We want the biaxial strain in the (010) plane at which MgPb2TeSe2 (Imm2) has an in-plane stress of 0.891 GPa, within 0.200 GPa. To find it, runs are made with PBEsol in VASP. Runs are possible at -1.5, -0.75, +0.75 and +1.5 % and at no other settings.

We begin at -0.75 %, which gives -1.137 GPa.

The current value is too low. It is known that more stretching needs more tensile stress, so the appropriate next step is +0.75 %, for which the value is 1.026 GPa.

The value lies inside the tolerance, so the search finishes with two runs.

If we interpolate between the runs, the value of exactly 0.891 GPa corresponds to about +0.656 %.